### Which biaxial strain in the (10-10) plane gives Nb3CrS6 (P6_322) the required mean nearest-neighbour distance

We search for the biaxial strain in the (10-10) plane that brings the mean nearest-neighbour distance of Nb3CrS6 (P6_322) to 2.4329 Å within 0.0010 Å, using PET-OMat-S in UPET. We can run calculations only at 0, +0.5, +1 and +1.5 %.

Starting at 0 %, the result is 2.4133 Å. The current result is too low, and stretching a crystal usually moves its atoms apart. The search therefore tries +1 % next and obtains 2.4251 Å. From the last two runs, a linear estimate gives about +1.66 %. The closest setting is +1.5 %, and it gives 2.4327 Å. The result lies within the tolerance, which ends the search after three runs.